**Search among crystals of four elements for a given effective electron mass**

Question: which of the 15 crystals of four elements has an effective electron mass of 0.53 mₑ, within 0.02 mₑ? The effective electron mass is calculated with PBEsol in FLEUR, one candidate at a time. All structures were first relaxed with PBE. For each candidate, the band gap is already available from earlier calculations:

```
candidate    structure  band gap (eV)
Al3InSb2As2       Cmm2            0.4
CsRbTeBr6        F-43m            2.1
Ba2ZrPbO6        Fm-3m            1.9
ScInCu2O4        P-3m1            0.6
AlInCdO4           R3m            0.9
Mg2TaAlO6       P4/mmm            1.7
Y2AlGaO6           R-3            4.6
YAlGaN3           Imm2            1.3
Sc2AlGaN4           Cm            1.0
Be2InN2Cl        P-6m2            0.8
CsLiBrCl        P4/nmm            4.0
K2NaAlF6         Fm-3m            6.7
CsRbMg2Cl6       P-6m2            4.8
ZnCdTeSe          P3m1            0.5
MgPbSeS            R3m            0.7
```

Among crystals of four elements, a larger band gap has mostly gone with a larger effective electron mass in earlier results. The choice of candidate follows this trend.

Starting with CsRbMg2Cl6, the effective electron mass comes out as 0.38 mₑ.

Below the target, so the choice moves to a larger band gap. K2NaAlF6 (6.7 eV) gives 0.53 mₑ.

This meets the target of 0.53 mₑ, so the search ends with this crystal.